The aim was a volume per atom of 19.45 Å³ for CoSb2 (Pnnm), to within 0.06 Å³, by adjusting the biaxial strain in the (010) plane. The calculations used PBEsol in VASP. Calculations can only be run at the following settings: -3, -2, -1 and 0 %.

At 0 %, the calculation gives 19.58 Å³. At this point the result is too high. It is known that stretching a crystal usually gives it more volume, so the search moves to -2 %. This gives 18.96 Å³. Since the target is bracketed by -2 % and 0 %, I tried -1 %, which lies between them, and obtained 19.27 Å³. Between -1 % and 0 %, two adjacent settings, the result passes the target of 19.45 Å³, but neither lies within the tolerance. The search therefore concludes without a match. The nearest result is that of 0 %, at 19.58 Å³, and a straight line between the two results suggests the target would be reached at approximately -0.4 %.